Among 9 crystals that contain silver, a crystal with a mean nearest-neighbour distance of 2.572 Å is sought, within a tolerance of 0.010 Å. Each candidate is calculated in turn, with PBEsol in the unnamed plane-wave code.

For all candidates, the mean atomic mass is available in advance. The values are as follows.

```
candidate   structure  mean atomic mass (u)
Nb2Co2CuAg       Pmma                  79.2
NiAg         I4_1/amd                  83.3
Al2Co3Ag3        Fmmm                  69.3
AgIrWMo          Pmm2                 145.0
CdAg2SiSe4      I-42m                  84.0
InCuAg             Cm                  95.4
Cr3AgN          P-4m2                  55.6
Al3NiAg          P3m1                  49.5
LuAgTe2        I4/mcm                 134.5
```

In earlier work on crystals that contain silver, crystals with a higher mean atomic mass have mostly shown a larger mean nearest-neighbour distance. The next candidate is chosen with this in mind. For LuAgTe2, the first candidate, the calculation gave 3.116 Å. The result exceeds the target. The next candidate is therefore Cr3AgN, whose mean atomic mass is lower at 55.6 u. Its result was 2.092 Å. Drawing a straight line through the previous two results pointed to a mean atomic mass of about 92.6 u. Among those left, InCuAg (95.4 u) was closest. Its result was 2.676 Å. A linear estimate from the last two results placed the target at a mean atomic mass of about 88.3 u. The nearest candidate left was CdAg2SiSe4 (84.0 u), which gave 2.420 Å. The search ends here without a match. On the results so far and the rule that guided the search, the wanted crystal should have a mean atomic mass between 84.0 u and 95.4 u, yet none of the untried candidates falls in that range. The closest result was that of InCuAg, at 2.676 Å.